Of 9 films that contain magnesium, the one whose ionisation energy equals 5.645 eV to within 0.040 eV is to be identified. Calculations are done singly, with HSE06 using VASP. The crystal structures were relaxed beforehand with PBEsol. The candidates and their band gap, as obtained in earlier calculations, are as follows.

```
candidate         crystal structure                     film  band gap (eV)
MgSnN2(11-20)                   R3m                    5.1 Å            1.1
MgZnSe2(10-10)               P6_3mc                   10.6 Å            2.5
Mg2SeS(010)                    Pmmn                   16.0 Å            2.9
Mg3TeSeS(100)                  Imm2                    6.4 Å            3.0
MgS2(11-20)                    R-3m                    9.8 Å            2.2
MgZnCd2S4(11-20)               P3m1                   10.0 Å            3.2
Mg2Cd3O5(001)                     –  12 Å, Mg at the surface            1.8
Mg3ZnO4(11-20)                 R-3m                    6.0 Å            2.9
KLi3Mg4N4(101)                    –   12 Å, K at the surface            0.4
```

Earlier results for films that contain magnesium show that those with a larger band gap mostly have a higher ionisation energy. This trend guides the choice of candidates here.

First, MgZnSe2(10-10) was calculated, giving 6.675 eV. Too high. Following the rule of thumb, Mg2Cd3O5(001) was chosen next for its smaller band gap of 1.8 eV, and it gave 5.928 eV. As the value is too high, the search moved to a smaller band gap, choosing MgSnN2(11-20) (1.1 eV). The calculation gave 5.660 eV. The result matches the target of 5.645 eV, so this is the crystal that was looked for. The search took three runs.